## The in-plane stress of SiGe (zinc blende) as a function of the biaxial strain in the (001) plane

To find out at which biaxial strain in the (001) plane the in-plane stress of SiGe (zinc blende) equals -1.1 GPa to within 0.1 GPa, a series of MACE-MPA-0 calculations was run in MACE. Only the settings -1, -0.5, +0.5 and +1 % were available for the runs.

The first run, at +0.5 %, gives 0.6 GPa. Physics gives a clear hint here: more stretching needs more tensile stress. With the value too high, the next setting to try was -0.5 %, and it produced -0.6 GPa.

From a linear estimate based on the last two runs, the target should be reached at about -0.92 %. Running at the nearest available setting, -1 %, gives -1.2 GPa. That is within the tolerance, so this run concluded the search.